## Screening of crystals of space group Cmmm for a wanted formation energy

Which of 9 crystals of space group Cmmm has a formation energy of -0.44 eV/atom, within 0.02 eV/atom, is determined with PBE in VASP 6.6.1, the formation energy being calculated for one candidate at a time.

Known values of the mean atomic mass are given for all candidates in the following table.

| candidate | mean atomic mass (u) |
|---|---|
| InCd | 113.61 |
| W3Mo | 161.87 |
| Al4As3N | 43.34 |
| La5In11Ni6 | 104.99 |
| MgCdSn2Se4 | 86.25 |
| VGaO4 | 30.78 |
| CaLaAl8 | 39.48 |
| YMnGe3 | 72.35 |
| VMoSi4 | 43.21 |

Earlier results for crystals of space group Cmmm show that a higher mean atomic mass mostly goes with a higher formation energy. This is used to guide the choice.

The first candidate is InCd, for which a formation energy of 0.03 eV/atom is obtained. As the value is too high, MgCdSn2Se4 is calculated next, its mean atomic mass being lower at 86.25 u. The result is -0.60 eV/atom. From a linear estimate through the last two results, the target corresponds to a mean atomic mass of about 93.20 u. The closest remaining candidate is La5In11Ni6, with 104.99 u, which yields -0.45 eV/atom. This crystal is therefore the one sought, and the search is ended.